This section describes a search among 12 films that contain tellurium for an ionisation energy of 5.0 eV, allowing 0.1 eV. Candidates are calculated one at a time with HSE06 in the unnamed code.

The following table gives the band gap for each candidate. All values come from earlier calculations.

```
candidate,crystal structure,film,band gap (eV)
MgTe(11-20),NiAs type,6.3 Å,1.665
In2GeTe(110),I-42d,4.5 Å,1.781
GaBiTeO6(11-20),P312,5.2 Å,3.809
Sn2Te5(100),C2/m,5.8 Å,1.572
ZnTe(11-20),P6_422,7.1 Å,1.327
Ag2SnTe2Se(010),Cmc2_1,13.4 Å,0.999
AuSbTe(110),C2/c,12.6 Å,0.716
ZnInAsTe(11-20),R3m,8.6 Å,1.764
Mg2CdHgTe4(11-20),P3m1,9.2 Å,2.355
Ag2GeTeS2(100),Imm2,4.1 Å,2.385
TeO2(100),P2_12_12_1,8.6 Å,3.759
Sc2TeS2(010),Immm,10.1 Å,2.122
```

For films that contain tellurium, earlier results indicate that the ionisation energy is mostly higher where the band gap is larger. The choice of candidates follows this trend.

The search opens with Mg2CdHgTe4(11-20), which gives 5.9 eV. The result lies above the target, and we therefore turn to a crystal with a smaller band gap: ZnTe(11-20), whose band gap is 1.327 eV. It gives 5.2 eV. A linear estimate based on the last two points places the target at a band gap of roughly 1.033 eV. We therefore calculate Ag2SnTe2Se(010), whose band gap of 0.999 eV is closest, and obtain 5.4 eV. With Ag2SnTe2Se(010) the value moves away from the target, which shows that the band gap is not the only factor. We carry on with the search. Since the value is too high, we choose AuSbTe(110), which has a smaller band gap of 0.716 eV. The calculation yields 5.0 eV. This crystal therefore meets the target of 5.0 eV within the tolerance, and the search ends after four runs.